Identifying a candidate with the required density among crystals of space group P-6m2 that contain nitrogen

Which of 13 crystals of space group P-6m2 that contain nitrogen has a density of 15.54 g/cm³, within 0.30 g/cm³? To answer this, candidates are calculated one after another using CHGNet 0.3.0 in the chgnet package. Each candidate's mean atomic mass is known beforehand and is given in the table below.

```
candidate  mean atomic mass (u)
TaMoN2                     76.2
Ti4ZnPbN2                  61.5
Nb5MoN6                    53.7
Nb2VN3                     46.5
W6MoN7                     92.6
Cd3BiAs2N                 101.4
W4Mo3N7                    80.1
Nb3MoN4                    53.8
HfTaN2                     96.9
HfWN2                      97.6
TiMoN2                     43.0
TaW2N3                     98.4
HfMoN2                     75.6
```

Among crystals of space group P-6m2 that contain nitrogen, a higher mean atomic mass has mostly gone with a higher density in earlier results. This trend is used to choose which candidate to try. First to be calculated is Nb5MoN6, with a density of 8.32 g/cm³. This is too low, so a crystal with a higher mean atomic mass comes next: TaW2N3, whose mean atomic mass is 98.4 u. It gives 15.49 g/cm³. This crystal is therefore the one being looked for.